We look for the biaxial strain in the (0001) plane that brings the mean nearest-neighbour distance of WTeS (P-3m1) to 2.4913 Å. A deviation of 0.0006 Å is allowed. The method is LDA, in GPAW. The available settings are -2.25, -1.5, -0.75 and 0 %, and no others.

We begin at 0 % and get 2.4960 Å. The value so far is too high. We know that stretching a crystal usually moves its atoms apart. So the next setting is −0.75 %. It gives 2.4916 Å. This is within the tolerance. The search ends.